This search goes through 13 films that contain fluorine for an ionisation energy of 8.2 eV, within 0.2 eV. PBEsol calculations in VASP 6.6.1 treat one candidate at a time.

Each candidate's mean nearest-neighbour distance is already known from earlier calculations, as listed below.

| candidate | crystal structure | film | mean nearest-neighbour distance (Å) |
|---|---|---|---|
| RbLiF2(001) | C2/c | 11.6 Å | 2.0449 |
| LuF3(10-10) | P-3m1 | 16.5 Å | 2.1523 |
| LiF(001) | rock salt | 10.0 Å | 1.9886 |
| BaZnAsF(100) | P4/nmm | 4.2 Å | 2.4842 |
| BaCaF4(11-20) | R-3m | 10.3 Å | 2.3691 |
| ZrSiN2F2(010) | – | 7 Å, F at the surface | 1.7443 |
| LiAuF6(10-10) | R-3 | 5.8 Å | 1.8419 |
| BeF2(10-11) | P6_222 | 6.6 Å | 1.5103 |
| Sn2IF3(110) | Cmcm | 8.1 Å | 2.3316 |
| NaBiF6(001) | Fm-3m | 8.6 Å | 2.0455 |
| RbF(001) | rock salt | 8.4 Å | 2.7788 |
| KF(001) | – | 8 Å, K at the surface | 2.6157 |
| YF3(10-10) | P-3m1 | 6.8 Å | 2.1956 |

Earlier results for films that contain fluorine suggest that a larger mean nearest-neighbour distance usually comes with a lower ionisation energy. The search uses this.

Sn2IF3(110) comes first. Its ionisation energy is 5.5 eV.

The result falls short of the target, so a crystal with a smaller mean nearest-neighbour distance follows. LiAuF6(10-10), with 1.8419 Å, gives 8.3 eV.

The result lies within the tolerance, so this is the crystal being sought.